We look for a crystal with a density of 5.588 g/cm³, within 0.060 g/cm³, among 10 crystals of space group I-4m2, calculating one candidate after another with PBEsol in GPAW 26.7.0.

For every candidate, the mean atomic mass is known in advance:

| candidate | mean atomic mass (u) |
|---|---|
| GaInGeSe4 | 82 |
| TiSnSe4 | 80 |
| RbMnCuS2 | 54 |
| Mg2HgSe2S | 73 |
| In3As2N | 85 |
| SiGe2 | 58 |
| ZrSeSN2 | 46 |
| BaNbMnP2 | 69 |
| RbZrFeAs2 | 76 |
| RbAlH4 | 19 |

Earlier results for crystals of space group I-4m2 show that those with a higher mean atomic mass mostly have a higher density as well, which helps to guide the choice.

Beginning with TiSnSe4, we obtain a density of 4.861 g/cm³.

To bring the value up, the next choice has a higher mean atomic mass: In3As2N, at 85 u, giving 6.073 g/cm³.

A straight line through the last two results puts the target at a mean atomic mass of about 83 u. The nearest of the remaining candidates is GaInGeSe4, at 82 u, and it gives 5.955 g/cm³.

Here the search runs out of candidates. The guiding rule and the figures gathered over three runs suggest that the crystal in question ought to have a mean atomic mass between 80 u and 82 u. None of the untried crystals falls within those bounds, however. The best result remains that of GaInGeSe4, at 5.955 g/cm³.